# Which share of Hg replaced by Cd brings HgS (zinc blende) to the wanted lattice parameter a

The question was at which share of Hg replaced by Cd the lattice parameter a of HgS (zinc blende) reaches 5.9066 Å, within 0.0020 Å. I answered it with PBE calculations in SIESTA. Keep in mind that the calculations can only be done at 0, 25, 50, 75 and 100 %.

Starting at 0 %, the calculation gave 5.9384 Å. After the first result came back too high at an end of the range, the search could only go one way. 50 % was next in line and returned 5.9222 Å.

A straight line through the last two runs reaches the target at about 98 %. The nearest setting available is 100 %, which gave 5.9007 Å. A linear estimate from the last two runs gives about 86 %. Running at 75 %, the nearest setting available, gave 5.9110 Å. Neither of the adjacent settings 75 % and 100 % gets within the tolerance, although 5.9066 Å lies between what they give. The best of them is 75 %, with 5.9110 Å. By linear interpolation the target would be reached at about 86 %, which is not one of the available settings.